### Finding the biaxial strain in the (001) plane at which SiGeN2O (Cm) reaches a given density

In this exercise we look for the biaxial strain in the (001) plane at which SiGeN2O (Cm) has a density of 3.718 g/cm³, within 0.004 g/cm³. The calculations are done with PBE+D3(BJ) in VASP 6.6.1. In this exercise the calculations can be carried out only at the settings -1.5, -1, -0.5 and 0 %, so the answer must be chosen from among these values.

We begin at -1.5 % and obtain 3.798 g/cm³.

So far the value is too high. Since stretching a crystal usually lowers its density, the next setting should lie on the side that corrects this, and we therefore try -1 %, which gives 3.770 g/cm³.

If the last two results are joined by a straight line, the target falls at about -0.07 %. We calculate at 0 %, the available setting nearest to it, and get 3.716 g/cm³.

Since this is close enough to the target of 3.718 g/cm³, no further runs are needed.